The question here is at which biaxial strain in the (0001) plane the mean nearest-neighbour distance of TiMoN2 (P3m1) comes to 2.1624 Å, to within 0.0010 Å. Calculations with PET-OMat-S in UPET are used to find it. Only the following settings can be computed: -1.2, 0, +1.2 and +2.4 %.

A first run at 0 % gives a value of 2.1540 Å.
We know that stretching a crystal usually moves its atoms apart. With the current value too low, this points to +1.2 % as the next setting, and the run there gives 2.1620 Å.
Since this falls within the tolerance, the search ends after two runs.